## Search over strain along [110] under uniaxial stress for a chosen maximum zone-centre phonon frequency without LO shift of VO2 (rutile)

For VO2 (rutile), the strain along [110] under uniaxial stress giving a maximum zone-centre phonon frequency without LO shift of 660 cm⁻¹, to within 2 cm⁻¹, was sought through a series of calculations with r2SCAN in the unnamed code. At no setting other than -1, 0, +1 and +2 % was a run possible.

At 0 %, the starting point, the result was 645 cm⁻¹. Because the value was too low and the direction of change was not yet known, +1 % was tried next, with a result of 633 cm⁻¹. A straight line through the last two runs reached the target at about −1.2 %. The nearest available setting, −1 %, gave 660 cm⁻¹. This was within the tolerance, and the search ended.